At what pressure does the mean nearest-neighbour distance of K3Sb (P6_3/mmc) come to 3.39 Å, within 0.01 Å? Calculations with PET-OMAD-S in UPET answer this. The computed data cover only the settings 0, 1.5, 3 and 4.5 GPa.

Run one, at 0 GPa, gives 3.50 Å.

The result is too high, and because pressure usually brings the atoms closer together, the correction points toward 1.5 GPa. The run there gives 3.39 Å.

The target of 3.39 Å is thus met within the tolerance.